**Matching a wanted minimum direct gap among crystals that contain silicon**

The search covers 11 crystals that contain silicon. The goal is a minimum direct gap of 1.315 eV, within 0.200 eV. One by one, candidates get an r2SCAN calculation in VASP 6.6.1. These calculations start from structures that were already relaxed with PBEsol.

The table below gives the mean atomic mass of each candidate, which is known in advance.

```
candidate  structure  mean atomic mass (u)
HfSi3O8          R3m                 32.56
SiGe3          P-6m2                 61.49
SnSiO4        I4_1md                 35.13
Si2Sn             Cm                 58.29
Li2BeSiO4         Pc                 14.37
ZrSiO4          P321                 30.55
In4Si3O12      I-43d                 38.71
HfSiO4         I-4m2                 45.10
SiO2              C2                 20.03
Si3Ge5         P-43m                 55.93
ZrSiO4         F-43m                 30.55
```

Earlier results for crystals that contain silicon show a pattern. Those with a higher mean atomic mass mostly have a smaller minimum direct gap. This guides the choice of the next candidate.

We start with HfSi3O8. The result is 5.046 eV.

The result is above the target. We turn to a crystal with a higher mean atomic mass: Si3Ge5, at 55.93 u. Its result is 0.736 eV.

Too low. HfSiO4 has a lower mean atomic mass, namely 45.10 u, so it comes next. It gives 4.572 eV.

The search has not found the crystal it was after. Its mean atomic mass should be between 45.10 u and 55.93 u, judging by the results so far and by the rule that steered the search. None of the candidates not yet tried lies there. The nearest result was for Si3Ge5, at 0.736 eV.